Sought: the pressure that gives LaIn2SbO6 (P-3m1) a lattice parameter c of 12.78 Å ± 0.01 Å. Method: PET-OMAD-S. Program: UPET 0.3.1. Calculations are available only at 0, 1.5, 3 and 6 GPa.

An initial calculation at 0 GPa gives 12.83 Å. It is known that pressure usually shortens the lattice parameters. As the value so far is too high, the search continued with 3 GPa. The result was 12.74 Å.

A straight line through the last two runs reaches the target at about 1.7 GPa. The nearest available setting is 1.5 GPa, which gives 12.79 Å. This is within the tolerance of the target, and the search ends.